The task is to find the biaxial strain in the (11-20) plane at which Zn2CdS3 (P3m1) has a mean nearest-neighbour distance of 2.374 Å, within 0.001 Å. The calculations are carried out with PBEsol in VASP. Calculations can only be run at the following settings: 0, +0.8, +1.6 and +2.4 %.

A first run at +1.6 % yields 2.365 Å.

Our value is too low. It is known that stretching a crystal usually moves its atoms apart, so the search continues with +2.4 %. This gives 2.374 Å. The target of 2.374 Å is met within the tolerance, and the search ends here.